## Strain normal to the plane of WMoSe2S2 (Cm) as a function of biaxial strain in the (100) plane

We search for the biaxial strain in the (100) plane that brings the strain normal to the plane of WMoSe2S2 (Cm) to 0.4 % ± 0.1 %, using r2SCAN+D3(BJ) in VASP. Only -1.5, -0.75, +0.75 and +1.5 % can be used as settings for the runs.

The search begins at +0.75 %, with a result of −0.4 %. The search moves to −0.75 %, because the value is too low and a crystal that is stretched in a plane usually gets thinner across it. The result there is 0.4 %. That matches the target of 0.4 % within the tolerance, and the search stops here.